This search runs through 12 films with (001) faces, one LDA calculation in CP2K 2026.2 at a time, until an ionisation energy of 8.258 eV, within 0.200 eV, turns up. From earlier calculations, the band gap of each candidate is known. The values are as follows.

| candidate | crystal structure | film | band gap (eV) |
|---|---|---|---|
| CdCl2(001) | Pnnm | 9.7 Å | 2.3 |
| NaSbO2(001) | C2/c | 8.7 Å | 1.6 |
| Ge(001) | diamond | 8.5 Å, H-capped | 1.4 |
| PbS(001) | rock salt | 14.6 Å | 0.5 |
| Ga2O3(001) | C2/m | 11.4 Å | 1.1 |
| Sc2InN3(001) | Immm | 9.6 Å | 0.7 |
| CaMgZnO3(001) | – | 9 Å, Ca at the surface | 1.4 |
| Ge2Sn(001) | C2/m | 5.4 Å, H-capped | 1.2 |
| SiGeO4(001) | P2_1/c | 7.0 Å | 3.0 |
| NaAsF6(001) | – | 8 Å, F at the surface | 5.2 |
| Zr3Si3Se4O8(001) | – | 8 Å, Se at the surface | 0.3 |
| Al2Ge2O7(001) | C2/c | 9.1 Å | 3.7 |

Among films with (001) faces, a larger band gap mostly goes with a higher ionisation energy, according to earlier results. The search uses this to pick its next candidate.

We begin with Ge(001), which gives 4.569 eV. That is too low, so we pick a crystal with a larger band gap: Al2Ge2O7(001), with 3.7 eV. It gives 8.158 eV. This is the crystal the search is after, found after two runs.